Screening crystals that contain cadmium for a target effective electron mass

Among 10 crystals that contain cadmium, the search looks for an effective electron mass of 0.76 mₑ, within 0.03 mₑ. Each candidate is calculated in turn with r2SCAN in VASP 6.6.1. Earlier calculations give the following band gap for the candidates.

```
candidate     structure  band gap (eV)
Mg2ZnCdS4            Cm          2.652
Mg2Cd3Hg3Se8       P222          0.829
MgZn4CdO6          Cmmm          0.684
Cd5Te3Se2            Cm          0.960
Ti3ZnCdO8           R3m          2.438
ZnCd5W2N8            P1          1.625
In2CdSe3S            P1          1.546
MgCdHgTe3          Imm2          1.009
MgCd6Te6Se           Cm          1.263
BeCdSeS            Pmm2          2.034
```

Earlier results show a pattern for crystals that contain cadmium. Those with a larger band gap mostly also have a larger effective electron mass, which guides the next pick. First: MgCdHgTe3, with an effective electron mass of 0.10 mₑ. The result falls short, so the search moves to a larger band gap: Ti3ZnCdO8 (2.438 eV) yields 0.75 mₑ. With this result the search is complete: this crystal meets 0.76 mₑ.